### Finding the pressure that gives NiAg2Sn (Pmmn) a chosen mean nearest-neighbour distance

The question is at which pressure the mean nearest-neighbour distance of NiAg2Sn (Pmmn) reaches 2.66 Å. A tolerance of 0.01 Å is allowed. Calculations with SevenNet-0 in SevenNet 0.13.0 answer it. We can run the calculation at 0, 5, 10 and 20 GPa, and at no other setting.

The search begins at 0 GPa. This gives 2.75 Å.

The value so far is too high. We know that pressure usually brings the atoms closer together. The next setting is therefore 10 GPa. It gives 2.70 Å.

From the last two runs, a straight line gives about 18.0 GPa. We take 20 GPa, the nearest setting. It returns 2.66 Å.

This is within the tolerance. The search ends.

Each run described above appears once in the next table. The rows follow the order of the calculations.

\begin{tabular}{lr}
\hline
pressure (GPa) & mean nearest-neighbour distance (Å) \\
\hline
0 & 2.75 \\
10 & 2.70 \\
20 & 2.66 \\
\hline
\end{tabular}